Target uniaxial stress of La2In8Ir (P4/mmm): scan over strain along [110] under uniaxial stress

The task was to find the strain along [110] under uniaxial stress at which the uniaxial stress of La2In8Ir (P4/mmm) reached −1.97 GPa, within 0.20 GPa. This was answered with calculations using r2SCAN in VASP. The available settings were -2, -1, +1 and +2 %, and no runs were made at other values.

The search began with a run at −1 % and a result of −0.99 GPa. The next setting followed from physics: more stretching needs more tensile stress. As the value was too high, we ran −2 %, which gave −1.99 GPa. This met the requirement, and no further runs were made. Interpolation between the runs placed the exact value of −1.97 GPa at about −1.98 %.